For K2TaNbO6 (Amm2), the biaxial strain in the (001) plane is sought at which the volume per atom equals 13.10 Å³ within 0.02 Å³. All runs use PET-MAD-S 1.6 in UPET 0.3.1. Runs exist for -1.5, -0.75, 0, +0.75 and +1.5 % only.

A first calculation at 0 % returns 12.91 Å³. Given that stretching a crystal usually gives it more volume, and that the present result is too low, the search continues with +0.75 %. The value there is 13.01 Å³.

The last two runs, joined by a straight line, point to roughly +1.43 %. +1.5 % is the closest setting available and yields 13.11 Å³. The run at +1.5 % gives 13.11 Å³, which meets the target. In total three runs were needed.